Aim: find the biaxial strain in the (11-20) plane at which InCuO2 (R-3m) has a mean nearest-neighbour distance of 1.9186 Å (tolerance 0.0020 Å). Method: PBEsol+D3, run in SIESTA. Only -1.6, -0.8, 0, +0.8 and +1.6 % can be run, and nothing else is available.

Run 1, at +1.6 %, gives 1.9355 Å. The result is too high, and stretching a crystal usually moves its atoms apart. Moved to 0 % accordingly, which gives 1.9187 Å. This is close enough to 1.9186 Å, so the search ends here, after two runs.